# Selection from films that contain oxygen by ionisation energy

Calculations with HISS+SOC (unnamed code) were run on one candidate after the other to find which of 9 films that contain oxygen has an ionisation energy of 8.7 eV, with a tolerance of 0.2 eV. For every crystal, the structure entering these calculations had first been relaxed with HSE06.

For reference, the table below lists the band gap of all candidates, taken from earlier calculations.

```
candidate	crystal structure	film	band gap (eV)
CdSnO3(11-20)	R3c	8.3 Å	3.082
ScZrTaO6(100)	P4_2nm	4.8 Å	6.321
Ca2PtO4(100)	Pbam	5.7 Å	1.956
CaSnO3(10-11)	R-3	4.5 Å	4.679
TaGaO4(010)	P2/c	11.2 Å	5.716
BiVO4(100)	I4_1/amd	7.3 Å	4.649
InBiO3(11-20)	R3c	11.7 Å	3.976
NbGaO4(001)	P2/c	4.9 Å	5.100
Ba3Lu2O6(101)	I4/mmm	12.6 Å	4.442
```

Among films that contain oxygen, a larger band gap has mostly gone with a higher ionisation energy in earlier results, and the choice of candidates follows this trend.

Calculation starts with CdSnO3(11-20), which gives 8.1 eV.

Since the value falls short, a candidate with a larger band gap comes next. That is InBiO3(11-20) (3.976 eV), which gives 7.3 eV.

With InBiO3(11-20), the result departs from the target instead of approaching it, so the band gap cannot be the only factor. Since the value is below the target, the next choice is NbGaO4(001), whose band gap is larger at 5.100 eV. The result is 8.8 eV.

Thus NbGaO4(001) is the crystal sought, with 8.8 eV, found in three runs.